# Matching a required mean nearest-neighbour distance within a set of crystals of three elements

The task: among 10 crystals of three elements, find one with a mean nearest-neighbour distance of 2.4846 Å, give or take 0.0200 Å. Each candidate is calculated separately with r2SCAN, using the unnamed plane-wave code.

The candidates and their known mean atomic mass are as follows.

```
candidate,structure,mean atomic mass (u)
ScMnO3,R-3c,29.58
Ca3Mg3N4,C2,24.92
CoAuSn,I4/mmm,124.87
SiGePb,C2/m,102.64
AgPtMo6,Pm-3,109.83
Al2In3As5,Imm2,77.30
Si7GeC8,Pm,22.83
TaPbS2,P6_3/mmc,113.07
BaCuO2,P4/mmm,58.22
Ga2InAs3,I-4m2,79.84
```

For crystals of three elements, earlier results show the mean atomic mass and the mean nearest-neighbour distance mostly rising together, so a higher mean atomic mass suggests a larger mean nearest-neighbour distance. That guides our choice. Our first calculation is for AgPtMo6, and it gives a mean nearest-neighbour distance of 2.5612 Å. That's above the target. Next is SiGePb, whose mean atomic mass is lower at 102.64 u, and it gives 2.5018 Å. So this crystal is the one we were looking for.